We search for the pressure that brings the band gap of MgGe2PbN4 (Cm) to 1.21 eV ± 0.01 eV. All runs use PBEsol in Quantum ESPRESSO 7.5. Relaxation of the structures was done earlier with PBE, not with the method used here. Runs are possible only at 0, 2, 4 and 8 GPa.

First run: 0 GPa, giving 1.24 eV. The first run was at an end of the available range, and the result came out too high. This leaves settings on one side only. The next choice is 4 GPa, which gives 1.17 eV.

A straight line through the last two runs reaches the target at about 1.7 GPa. The nearest available setting is 2 GPa. It gives 1.21 eV. This value is within the tolerance of the target. The search took three runs in total.